Finding the biaxial strain in the (001) plane that gives YNiBi (half-Heusler) a chosen volume per atom

For YNiBi (half-Heusler), what biaxial strain in the (001) plane gives a volume per atom of 21.68 Å³ within 0.10 Å³? Calculations with PBEsol, done in GPAW 26.7.0, will tell us. Runs were not possible at arbitrary settings. We could use -3, -1.5, 0, +1.5 and +3 % and no others.

To start, we try -3 %, which gives 20.72 Å³. The result so far is too low. Since stretching a crystal usually gives it more volume, the next setting should lie on the side that corrects this, so we ran -1.5 %, which gave 21.20 Å³. Assuming the result changes linearly through the last two runs, the target lies at about 0.0 %. Using the nearest possible setting, 0 %, we obtain 21.69 Å³. The value is within the tolerance, which completes the search after three runs.